## Tuning the volume per atom of Zr2HfTiO8 (Cm) by biaxial strain in the (010) plane

I searched for the biaxial strain in the (010) plane that gave Zr2HfTiO8 (Cm) a volume per atom of 13.682 Å³ within 0.020 Å³, calculating each setting with PET-OMat-S+D3(BJ) in UPET. The calculations could only be run at -0.75, 0, +0.75 and +1.5 %.

I started at 0 %, which gave 13.566 Å³. With the result too low, I used the fact that stretching a crystal usually gives it more volume to pick the side of the next step. +1.5 % gave 13.821 Å³. A straight line through the last two runs reached the target at about +0.68 %. The nearest available setting was +0.75 %, which gave 13.694 Å³. Since that was close enough to 13.682 Å³, no further runs were needed.

The runs described above, in the order they were made, were as follows:

```
strain (%)	volume per atom (Å³)
0	13.566
1.5	13.821
0.75	13.694
```